At what pressure does the volume per atom of SiC (P6_3/mmc) reach 14.48 Å³, within 0.10 Å³? To be settled by rev-vdW-DF2 calculations in VASP. Possible settings for the runs: 0, 2, 4 and 8 GPa only.

Run 1, at 4 GPa, gives 13.23 Å³. 2 GPa next, because the value is too low and pressure lowers the volume per atom. Result: 13.75 Å³. Drawing a straight line through the last two points puts the target near -0.8 GPa. The closest setting on offer is 0 GPa. Result: 14.53 Å³. That meets the target of 14.48 Å³ within tolerance. No further runs needed.